### A chosen bulk modulus sought among crystals that contain arsenic

The question was which of 11 crystals that contain arsenic has a bulk modulus of 98 GPa, within 5 GPa. The bulk modulus was calculated with PET-OMat-S in UPET, for one candidate at a time. For each candidate the volume per atom was known beforehand from earlier calculations, as shown in the following table.

\begin{tabular}{lrr}
\hline
candidate & structure & volume per atom (Å³) \\
\hline
Al2InAs2N & I-4m2 & 19.7 \\
CoPdAs & Pnma & 13.8 \\
In8Sb3As5 & Pmm2 & 32.2 \\
Al6Ag2As3PTe4 & Fmm2 & 26.9 \\
GaCdAsSe & R3m & 26.6 \\
Al3GaSb3As & R3m & 28.4 \\
MgPbAsP & I2\_12\_12\_1 & 28.6 \\
In4Sb2AsP & Pmm2 & 32.1 \\
Ga4SbAs2P & Pc & 24.4 \\
B4AsPN2 & R3m & 9.3 \\
Ni4Bi3AsP4 & P1 & 17.6 \\
\hline
\end{tabular}

Among crystals that contain arsenic, earlier results indicate that the bulk modulus is mostly lower where the volume per atom is larger. This served as a guide in the search.

The first candidate taken was GaCdAsSe, and its bulk modulus came out as 49 GPa. Too low a result was obtained, and the next candidate, Al2InAs2N, was picked for its smaller volume per atom of 19.7 Å³. Its result is 80 GPa. A straight line through the last two results puts the target at a volume per atom of about 15.7 Å³. Of the candidates left, CoPdAs comes nearest (13.8 Å³), and it gave 165 GPa. From a straight line through the last two results, a volume per atom of about 18.5 Å³ would be needed. Ni4Bi3AsP4, with 17.6 Å³, is the closest of those left and gave 98 GPa. This lies within the tolerance, and the search was stopped after four runs, with this crystal as the result.